My aim was a crystal with a formation energy of −1.9510 eV/atom, within 0.0700 eV/atom, chosen from 8 crystals of space group R3. I calculated each candidate's formation energy in turn with PBE+D3 in SIESTA.

Each candidate's mean atomic mass was available before the search:

\begin{tabular}{lr}
\hline
candidate & mean atomic mass (u) \\
\hline
Cd6TeSeS4 & 84 \\
MgZnSn2O6 & 42 \\
AlGa2InO6 & 38 \\
Ge3Sn3As8 & 84 \\
MgZnSi2O6 & 24 \\
MgZnSiGeO6 & 29 \\
ZnPO3 & 29 \\
ZnCdP2O6 & 34 \\
\hline
\end{tabular}

Among crystals of space group R3, earlier results suggest that a higher mean atomic mass mostly goes with a higher formation energy. That gave me a way to choose.

1. First up is Cd6TeSeS4, with a formation energy of −0.6376 eV/atom.
2. The value is too high, so the next candidate has a lower mean atomic mass: AlGa2InO6, at 38 u, giving −2.0568 eV/atom.
3. By a straight line through the last two points, the target should lie at a mean atomic mass near 41 u. I chose MgZnSn2O6 (42 u) and got −1.8611 eV/atom.

After three runs, the search ends without a match. Going by the results so far and the rule I used to steer the search, the crystal I was after should have a mean atomic mass between 38 u and 42 u. Yet none of the candidates I had not tried falls in that range. The closest I came was MgZnSn2O6, at −1.8611 eV/atom.